Here is a search problem. For CaSn (Cmcm), at which strain along [001] under uniaxial stress does the density come to 4.276 g/cm³ within 0.004 g/cm³? The runs use PBE in GPAW 26.7.0. Only the settings -2, -1, 0, +1 and +2 % are open to us, so we work with these.

Our first try is at 0 %, and it comes out at 4.296 g/cm³.

With the result too high, we use a piece of physics: stretching a crystal usually lowers its density. That puts the next setting at +1 %, and the calculation gives 4.276 g/cm³.

The result falls within the tolerance, so the search is finished after two runs.